## Adjusting the strain along [11-20] under uniaxial stress to obtain a chosen minimum direct gap for AlGaIn2O6 (P-6m2)

At which strain along [11-20] under uniaxial stress does the minimum direct gap of AlGaIn2O6 (P-6m2) come to 3.059 eV, within 0.006 eV? This question is answered here with r2SCAN+rVV10 calculations in the unnamed plane-wave code. Before these calculations, the structures of the crystals had been relaxed with a different method, LDA. Only the settings -3, -1.5, 0, +1.5 and +3 % were available for the runs.

A first run was made at +1.5 % and gave 2.968 eV. Because the value is too low and the direction is not yet known, the next run was made at 0 %, and it gives 3.007 eV. A linear estimate from the last two runs puts the target near −2.0 %, so I chose the nearest available setting, −1.5 %, where the result is 3.041 eV. The previous step went the right way without getting far enough, and so the next run at −3 %, further on, gives 3.071 eV. Neither −3 % nor −1.5 % meets the tolerance, although the target of 3.059 eV lies between their results and the two settings are neighbours. The closest result is 3.071 eV, from −3 %. Drawing a straight line between both results gives about −2.4 % for the target.